Finding the strain along [111] under uniaxial stress that gives Ba (bcc) a target basal-plane phonon-limited resistivity at 300 K

The question is at which strain along [111] under uniaxial stress the basal-plane phonon-limited resistivity at 300 K of Ba (bcc) reaches 31.5 μΩ cm, within 0.1 μΩ cm. I approached it with PBEsol calculations in the unnamed plane-wave code. It should be said that the calculations are restricted to -2.4, -1.2, +1.2 and +2.4 %.

At +1.2 %, the calculation gives 30.7 μΩ cm. The value is below the target. Since one point does not indicate the direction, I tried −1.2 % next, which gave 30.2 μΩ cm. Since the previous step went the wrong way, +2.4 % was tried next and gave 31.4 μΩ cm. This lies within the tolerance, so the search ends here.